For SnBiPS6 (R3) we seek the biaxial strain in the (0001) plane that brings its density to 4.645 g/cm³, allowing a tolerance of 0.008 g/cm³. The calculations are run with rev-vdW-DF2 in VASP. It should be borne in mind that the computations are limited to -1.5, 0, +1.5 and +3 %.

A first calculation at −1.5 % yields 4.689 g/cm³. As the current value is too high and stretching a crystal usually lowers its density, the search moves to 0 %. This gives 4.645 g/cm³. That result is close enough to the target of 4.645 g/cm³, and the search ends after two runs.